# Which of the crystals of space group R-3 has the wanted band gap

Among 10 crystals of space group R-3, we look for one with a band gap of 2.822 eV, within 0.100 eV. Each candidate is calculated in turn with LDA (VWN) in FLEUR. Each crystal structure had been relaxed with r2SCAN beforehand. The table below gives the known mean atomic mass of every candidate.

| candidate | mean atomic mass (u) |
|---|---|
| NaBiF6 | 43.2 |
| AlInSe3 | 75.7 |
| HfCdO3 | 67.8 |
| CdTiO3 | 41.7 |
| Al3InO6 | 29.2 |
| La2TiZnO6 | 48.7 |
| NbGaF6 | 34.6 |
| NaSbF6 | 32.3 |
| ScAl3O6 | 22.2 |
| BiSbO3 | 75.7 |

Within crystals of space group R-3, earlier results link a higher mean atomic mass to a smaller band gap in most cases. This points the search to the next candidate.

The calculation for NaSbF6, the first candidate, gives 5.168 eV. This is too high, so a crystal with a higher mean atomic mass is next: HfCdO3, with 67.8 u. It gives 2.863 eV. Its value matches the target of 2.822 eV within the tolerance, so this is the crystal the search looked for.